To find the strain along a shortest lattice vector under uniaxial stress that gives Sb2S3 (single layer) an electron affinity of 4.969 eV within 0.009 eV, I ran a series of HSE06@PBE calculations with GPAW. I took the structures from an earlier relaxation with PBE. Only a fixed set of settings could be run, namely -1.6, -0.8, 0, +0.8 and +1.6 %.

My first calculation was made at -0.8 % and gave 4.947 eV.

The result lay below the target, and with only one run the direction was unclear. A run at -1.6 % gave 4.909 eV.

From a straight line through the previous two runs, I estimated about -0.34 %. The nearest setting available was 0 %, where the value came out as 4.990 eV.

This search found no suitable setting. For the neighbouring settings -0.8 % and 0 %, the results lie on either side of 4.969 eV, each outside the tolerance. I take 0 %, at 4.990 eV, as the closest, and linear interpolation suggests about -0.39 %.

For reference, every run mentioned in this article appears in the table below, in the sequence in which it was made.

| strain (%) | electron affinity (eV) |
|---|---|
| -0.8 | 4.947 |
| -1.6 | 4.909 |
| 0 | 4.990 |